At what biaxial strain in the (001) plane does VCrNi8 (P4/m) reach a volume per atom of 10.99 Å³, to within 0.01 Å³? Calculations with SevenNet-0 in SevenNet can settle this. For this one, runs can be done at -2.4, -1.2, 0, +1.2 and +2.4 % and nowhere in between.

A first calculation at 0 % comes out at 10.93 Å³.

The value so far is too low. Since stretching a crystal usually gives it more volume, the next setting to try is +1.2 %, and that gives 10.99 Å³. That is within the tolerance, so the search stops here.